Calculations with RPBE+D3 in GPAW were run for SnS2 (P6_3mc) to find the number of layers giving an ionisation energy of 6.609 eV, within 0.007 eV. Before these calculations, the structures were relaxed with PBE+D3(BJ). Calculations were possible only at 1, 2, 3 and 4 layers, so the search was restricted to these settings.

The search began with a run at 1 layer and a result of 6.702 eV. The first result, obtained at the end of the available range, was too high. Only one direction was left to search, and 2 layers was tried next. It gave 6.666 eV. The change was in the right direction but too small, so we went on to 3 layers and obtained 6.612 eV. With this result inside the tolerance, the search was complete after three runs.

All runs made so far are collected in the following table in the order they were carried out.

| layers | ionisation energy (eV) |
|---|---|
| 1 | 6.702 |
| 2 | 6.666 |
| 3 | 6.612 |